This section determines the biaxial strain in the (001) plane at which the in-plane stress of C (diamond) reaches -33.31 GPa, within 3.00 GPa, using GFN1-xTB calculations in tblite. Runs can be carried out at -2.4, -1.2, +1.2 and +2.4 %, and at no other setting.

The opening run is made at -1.2 % and gives -15.02 GPa. It is known that more stretching needs more tensile stress. As the result so far is too high, the search moves to -2.4 %, where the value is -31.26 GPa. This value lies within the tolerance of the target, so the search stops here.